It was to be determined at which share of Ge replaced by Sn the lattice parameter c of SiGe3O8 (P2/m) comes to 8.925 Å within 0.020 Å. Calculations were performed with LAMMPS at the rigid-ion Morse level. No runs can be carried out except at 0, 33.3, 66.7 and 100 %.

The first run, at 66.7 %, gave 9.071 Å. With the value above the target and only one run available, a second point was required. At 33.3 %, 8.926 Å was obtained. This lies within the tolerance, and the search is ended.